### Setting the density of Ni2Cu3 (C2/m) by varying the strain along [100] under uniaxial stress

Calculations with PBEsol in GPAW are used to find the strain along [100] under uniaxial stress at which Ni2Cu3 (C2/m) has a density of 9.42 g/cm³, to within 0.01 g/cm³. Calculations are available for -3, -2, -1 and 0 % only.

The search is started at 0 %, which gives 9.34 g/cm³. It is known that stretching a crystal usually lowers its density. As the current value is too low, -1 % is run next and gives 9.38 g/cm³. A linear estimate from the last two runs places the target at about -2.0 %, so the nearest available setting, -2 %, is used. It gives 9.42 g/cm³. This result lies within the tolerance, so no further runs are made.